The question here is at which strain along [001] under uniaxial stress the transverse strain of Zn3Ni3Au2 (P-4m2) reaches 0.369 %, within 0.070 %. Calculations with CHGNet 0.3.0 in the chgnet package are used to answer it. Calculations are available only at the following settings: -1.5, -0.75, +0.75 and +1.5 %.

Starting at +0.75 %, the result is −0.372 %. With the result too low, we can rely on a simple physical fact: a crystal that is stretched in one direction usually shrinks across it. The setting that this suggests next is −1.5 %, and it gives 0.708 %.

A straight line through the last two runs reaches the target at about −0.79 %. The nearest available setting is −0.75 %, which gives 0.339 %. The result at −0.75 %, 0.339 %, is close enough to 0.369 %, so we stop here after three runs.

To summarise the procedure, the runs are set out below in the order in which they were carried out.

<table>
<tr><th>strain (%)</th><th>transverse strain (%)</th></tr>
<tr><td>0.75</td><td>−0.372</td></tr>
<tr><td>−1.5</td><td>0.708</td></tr>
<tr><td>−0.75</td><td>0.339</td></tr>
</table>